Screening crystals of space group P3m1 that contain sulfur by maximum zone-centre phonon frequency without LO shift

The aim is a crystal with a maximum zone-centre phonon frequency without LO shift of 414.29 cm⁻¹, within 5.00 cm⁻¹, chosen from 11 crystals of space group P3m1 that contain sulfur. Candidates are calculated one by one with PET-MAD-S 1.6+D3(BJ) in UPET.

The table below lists the mean atomic mass of each candidate, which is already known.

```
candidate    mean atomic mass (u)
Al8Te2Se3S3                 50.26
MgZnHgS3                    64.41
Ga3In5Se6S2                 82.58
Al4Te2SeS                   59.27
Sn4SeS7                     64.85
CrWSe2S2                    76.32
W2MoS6                      72.89
Ga8Te2Se3S3                 71.63
HfSn4Se2S8                  71.18
Al2SeS                      41.25
HfSn3SeS7                   69.83
```

For crystals of space group P3m1 that contain sulfur, I know from earlier results that the maximum zone-centre phonon frequency without LO shift mostly falls as the mean atomic mass rises. Where I need a lower maximum zone-centre phonon frequency without LO shift, I pick a candidate whose mean atomic mass is higher.

I start with Al4Te2SeS, whose maximum zone-centre phonon frequency without LO shift comes out at 452.93 cm⁻¹. Since the value lies above the target, I choose a crystal with a higher mean atomic mass. This is HfSn3SeS7 (69.83 u), which gives 370.13 cm⁻¹. Drawing a straight line through the two latest points, I expect the target at a mean atomic mass of about 64.20 u. I take MgZnHgS3, at 64.41 u, the nearest one left, and obtain 412.15 cm⁻¹. The result lies within the tolerance of the target, which makes this the crystal I wanted.